The task is to find, among 11 crystals that contain selenium, a crystal with a minimum direct gap of 1.29 eV, within 0.08 eV. Candidates are calculated one after another with PBEsol in Elk 10.4.9. The crystal structures had been relaxed with PBE before these calculations. The candidates and their known mean atomic mass are as follows.

| candidate | structure | mean atomic mass (u) |
|---|---|---|
| PbSe | zinc blende | 143 |
| Li2CdSiSe4 | I-4 | 59 |
| Mg3Se2S | P3m1 | 44 |
| MgCdSeS | P3m1 | 62 |
| ZnCd3Se4 | P-43m | 90 |
| Cd4SeS3 | P3m1 | 78 |
| Mg2SeS | P3m1 | 40 |
| ZnSe | zinc blende | 72 |
| La2SeO2 | P-3m1 | 78 |
| ScSnSe2I | I-4m2 | 90 |
| CaSe | rock salt | 60 |

For crystals that contain selenium, earlier results indicate that a higher mean atomic mass mostly goes with a smaller minimum direct gap, and the choice of candidates is guided by this. The calculation for Cd4SeS3, the first candidate, yields 0.62 eV. Since the value lies below the target, Li2CdSiSe4 follows, with its lower mean atomic mass of 59 u. It yields 2.29 eV. According to a straight line through the last two points, the target lies at a mean atomic mass of about 70 u. The remaining candidate closest to this is ZnSe (72 u), giving 1.03 eV. The last two results indicate, by a linear estimate, a mean atomic mass of roughly 69 u. Among those left, MgCdSeS with 62 u is nearest, and its result is 1.50 eV. In total, four runs were carried out. Their results, like the rule used to choose candidates, indicate that the wanted crystal should have a mean atomic mass between 62 u and 72 u. Since no untried candidate lies within these bounds, the search stops at this point. The nearest value obtained was 1.50 eV, for MgCdSeS.